Among 12 crystals of three elements, one with an effective hole mass of 1.94 mₑ is wanted. Results within 0.08 mₑ count as a match. The effective hole mass comes from PBEsol+D3(BJ) calculations in SIESTA, done for one candidate after another. For each candidate, the band gap is already known from earlier work. The table shows these values.

```
candidate  structure  band gap (eV)
MgGeO3          C2/c          2.414
Ba2MgO3        P-3m1          1.951
CdCO3           R-3c          2.888
Ga3AlAs4       I-42m          1.028
Al3InO6           R3          3.556
Al2SbAs          R3m          0.588
CdH2O2         P-3m1          1.524
AlInO3           R3c          2.252
AlGa3P4        I-42m          1.472
SnSiO4        Pmn2_1          1.725
Mg2SeS          R-3m          2.001
Al2InN3           Cm          1.767
```

The choice of candidate follows earlier results. For crystals of three elements, the band gap and the effective hole mass mostly rise together. I started with Ga3AlAs4. The calculation gives 0.14 mₑ. The value lies below the target. A crystal with a larger band gap is therefore next. This is MgGeO3, at 2.414 eV. The result is 1.94 mₑ. The target of 1.94 mₑ is met within the tolerance. The search over crystals took two runs.